Finding a crystal with a chosen effective electron mass among crystals that contain phosphorus

The aim is to find, among 12 crystals that contain phosphorus, one whose effective electron mass comes to 0.356 mₑ, within 0.050 mₑ. I ran mBJ in VASP for one candidate at a time. The geometries were relaxed with r2SCAN in a separate step before I ran these calculations.

From earlier calculations I already have the band gap of every candidate. They are listed here:

| candidate | structure | band gap (eV) |
|---|---|---|
| AlIn3As2P2 | Cmm2 | 1.50 |
| In4As3P | I-42m | 0.79 |
| ScPdP | half-Heusler | 0.67 |
| AlIn2P3 | Imm2 | 2.20 |
| CdSnAsP | Cc | 0.74 |
| AgHgPS3 | Cc | 1.77 |
| Al2Ga2SbAs2P | Aem2 | 1.43 |
| Zn2PHS5 | P-1 | 3.16 |
| InPO4 | Cmmm | 3.02 |
| In4Sb3P | P-43m | 0.37 |
| Al6Sb3As2P | Pm | 1.35 |
| RbCdP | P4/nmm | 1.57 |

In my earlier results for crystals that contain phosphorus, those with a larger band gap mostly also have a larger effective electron mass. I used this to guide the choice, but only within crystals that contain phosphorus.

I calculated AgHgPS3 first. The result was 0.556 mₑ. To bring the value down, I turned to a crystal with a smaller band gap. That was Al2Ga2SbAs2P, at 1.43 eV, which gave 0.192 mₑ. A straight line through the last two results puts the target at a band gap of about 1.58 eV. Of the candidates left, RbCdP comes nearest with 1.57 eV, and it gave 0.312 mₑ. That matches the target of 0.356 mₑ within the tolerance, which makes this crystal the one sought. The search took three runs.